# Finding the biaxial strain in the (111) plane that gives Nb3Si (Pm-3n) the wanted in-plane stress

Goal: the biaxial strain in the (111) plane that brings the in-plane stress of Nb3Si (Pm-3n) to -7.580 GPa, within 0.700 GPa. Each run is a calculation with PET-OMat-S in UPET 0.3.1. Runs are possible only at the following settings: -2.4, -1.2, +1.2 and +2.4 %.

At +1.2 % the result is 3.011 GPa.

The value so far is too high. Since more stretching needs more tensile stress, the next run moves to -2.4 %, which gives -7.399 GPa. That is close enough to the target of -7.580 GPa, and the search stops after two runs.